### A crystal with a set electron affinity among sheets that contain oxygen

Which of 13 sheets that contain oxygen has an electron affinity of 1.5 eV, within 0.2 eV? The electron affinity is calculated with rev-vdW-DF2 in Quantum ESPRESSO, one candidate at a time.

For each candidate, the band gap from earlier calculations is as follows:

\begin{tabular}{lrr}
\hline
candidate & form & band gap (eV) \\
\hline
Mg2H2O3 & 2 layers & 2.5 \\
V2PbO6 & single layer & 2.3 \\
Tl4O3 & single layer & 1.1 \\
CdH2O2 & 2 layers & 1.9 \\
SnO & 5 layers & 0.4 \\
NiO2 & 3 layers & 0.9 \\
WMoBr4O4 & 2 layers & 0.9 \\
AgPb4ClO4 & 2 layers & 2.6 \\
MgH2O2 & 3 layers & 3.0 \\
V2Sn3O8 & single layer & 2.2 \\
Hg2MoO4 & single layer & 2.3 \\
BiIO & single layer & 1.5 \\
ZnPtO2 & 3 layers & 0.7 \\
\hline
\end{tabular}

For sheets that contain oxygen, earlier results show band gap and electron affinity mostly moving in opposite directions. A larger band gap therefore points to a smaller electron affinity.

For WMoBr4O4, the first candidate, the electron affinity comes out as 6.0 eV.

Since the result lies above the target, MgH2O2 comes next, with a larger band gap of 3.0 eV. Its value is 1.6 eV.

This is the crystal the search was looking for.